Which of 9 crystals that contain zinc has an elastic constant C11 of 92.8 GPa, within 2.0 GPa? The elastic constant C11 is calculated for one candidate at a time with PBE+D3 in CP2K. Earlier calculations provide these values of the mean nearest-neighbour distance:

| candidate | mean nearest-neighbour distance (Å) |
|---|---|
| Li3Zn (Fm-3m) | 2.743 |
| ZnIn2S4 (I-4) | 2.395 |
| Sr2Zn4InTl (R-3m) | 3.086 |
| ZnCdTe2 (P3m1) | 2.714 |
| ZnCdSe2 (P3m1) | 2.518 |
| Cs2CaZnBr6 (Fm-3m) | 2.934 |
| ZnHg2Te3 (I-4m2) | 2.759 |
| ZnO (wurtzite) | 1.998 |
| ZnSnBr6 (R3) | 2.647 |

Within crystals that contain zinc, the elastic constant C11 is mostly lower where the mean nearest-neighbour distance is larger. Earlier results show this trend. It guides which candidate comes next. Starting with ZnO gives 182.9 GPa. Above the target. The search turns to ZnSnBr6, whose mean nearest-neighbour distance is 2.647 Å, a larger value. Its result is 43.0 GPa. By a straight line through the last two results, the target lies at a mean nearest-neighbour distance of about 2.416 Å. Among those not yet calculated, ZnIn2S4 is closest, with 2.395 Å. Its result is 56.2 GPa. This search ends with no crystal found. It used three runs. The wanted mean nearest-neighbour distance is expected between 1.998 Å and 2.395 Å, based on the results and the search rule. The candidates not yet computed all fall outside that range. The best result is 56.2 GPa, obtained for ZnIn2S4.